The target is a Fermi velocity of 7.374 ×10⁵ m/s for Ru (hcp), within 0.030 ×10⁵ m/s. The setting to vary is the biaxial strain in the (0001) plane. Each run uses r2SCAN in GPAW 26.7.0. Runs are possible only at -1.6, -0.8, 0, +0.8 and +1.6 %.

We begin at 0 % and get 7.142 ×10⁵ m/s. Too low, and one run gives no direction. A second run follows at −1.6 %. It gives 7.387 ×10⁵ m/s. The result is close enough to 7.374 ×10⁵ m/s. The search ends after two runs.